Among 10 crystals that contain tungsten, a crystal with a maximum zone-centre phonon frequency without LO shift of 388 cm⁻¹, within 20 cm⁻¹, is sought. Calculations with SevenNet-0+D3(BJ) in SevenNet 0.13.0 are carried out for one candidate after another. For each candidate, the volume per atom had already been calculated. These values are collected in the table below.

| candidate | structure | volume per atom (Å³) |
|---|---|---|
| WTeSe | R3m | 22.484 |
| AlGaWO6 | P-42_1m | 10.256 |
| WMoTe2Se2 | P-6m2 | 22.148 |
| WTeS | P-3m1 | 20.275 |
| WMoS4 | P-6m2 | 17.169 |
| W4Te3S5 | P3m1 | 19.941 |
| W4Te3S5 | Pm | 20.209 |
| HfWSi2O8 | Imm2 | 10.117 |
| HfWO5 | Pmn2_1 | 14.468 |
| W4Te3Se5 | P3m1 | 21.709 |

In the earlier results for crystals that contain tungsten, the maximum zone-centre phonon frequency without LO shift was mostly lower for crystals whose volume per atom is larger. This trend guided the order in which candidates were examined.

The search begins with WMoS4, which gives 418 cm⁻¹. A crystal with a larger volume per atom is required, as the last value is too high. W4Te3S5 (Pm), whose volume per atom is 20.209 Å³, yields 400 cm⁻¹. The target 388 cm⁻¹ is thereby met, so this crystal was taken as the one looked for.